### Finding the strain along [1-100] under uniaxial stress that gives GaIn5Se5S (P3m1) the density we want

We now use GPAW and PBE+D3(BJ) to find out at what strain along [1-100] under uniaxial stress the density of GaIn5Se5S (P3m1) comes to 5.38 g/cm³, allowing a tolerance of 0.01 g/cm³. You cannot pick any setting you like, though. A run can be carried out at -1.5, 0, +1.5 and +3 % only.

Starting at 0 %, we obtain 5.34 g/cm³.

So far the value is too low. Since stretching a crystal usually lowers its density, the next setting to try is -1.5 %, which gives 5.38 g/cm³. This is within the tolerance, so the search ends here.